For NaYAg5Ir5 (Cmm2), we look for the pressure that gives a lattice parameter b of 9.4411 Å (within 0.0100 Å). Calculations with MACE-MPA-0 in MACE will tell us. Our choice is limited to 0, 3, 6, 9 and 12 GPa. Any other setting is outside what we can compute.

Our starting point is 12 GPa. There the value is 9.2519 Å. We are too low at the moment. Recall that pressure usually shortens the lattice parameters. This points us to 9 GPa, which gives 9.3113 Å. From a straight line through the last two results, we expect the target near 2.4 GPa. The nearest setting on offer is 3 GPa. There we get 9.4440 Å. This is within the tolerance, and the search ends. In total we made three runs.

Here is the full list of runs. The order is the order of calculation.

```
pressure (GPa)   b (Å)
12              9.2519
9               9.3113
3               9.4440
```